Among 12 crystals with the zinc-blende structure, we are looking for one with a mean nearest-neighbour distance of 2.8218 Å, within 0.0200 Å. We compute the mean nearest-neighbour distance for one crystal after another, using SOGGA in VASP. The mean atomic mass is known for each crystal on the list:

| candidate | mean atomic mass (u) |
|---|---|
| InSb | 118.3 |
| GaSb | 95.7 |
| PtS | 113.6 |
| ZnSe | 72.2 |
| BeSe | 44.0 |
| BP | 20.9 |
| MgSe | 51.6 |
| CdSe | 95.7 |
| HgTe | 164.1 |
| InAs | 94.9 |
| ZnTe | 96.5 |
| MgTe | 76.0 |

We can use a trend from earlier results: among crystals with the zinc-blende structure, the mean atomic mass and the mean nearest-neighbour distance mostly rise together. So when the mean nearest-neighbour distance should be larger, we pick a candidate whose mean atomic mass is higher.

First up is CdSe, with a mean nearest-neighbour distance of 2.6276 Å. This is below the target. The next crystal is PtS, whose mean atomic mass of 113.6 u is higher. It gives 2.3023 Å. With PtS we actually got further from the target, which the rule of thumb didn't predict. Clearly the mean atomic mass doesn't decide everything. With the value below the target, HgTe is tried next for its higher mean atomic mass of 164.1 u. The result is 2.8085 Å. That matches the target of 2.8218 Å, and we can stop after three runs.